Problem: at which pressure does the lattice parameter c of HfTi2NbN4 (P2/m) reach 5.3097 Å, within 0.0040 Å? We answer this with calculations using PW91 in SIESTA. Only the settings 0, 4, 8, 12 and 16 GPa are available for the calculations.

At 0 GPa, the calculation gives 5.3788 Å. The value so far is too high. We know that pressure usually shortens the lattice parameters. This tells us which side to search. The next setting is 8 GPa, and it gives 5.3320 Å.

We draw a straight line through the last two results. It meets the target near 11.8 GPa. We run at 12 GPa, the closest setting, and get 5.3110 Å. The result agrees with the target 5.3097 Å within the tolerance. We stop after three runs.

All runs from this exercise are collected in the following table. The order is the order of calculation.

| pressure (GPa) | c (Å) |
|---|---|
| 0 | 5.3788 |
| 8 | 5.3320 |
| 12 | 5.3110 |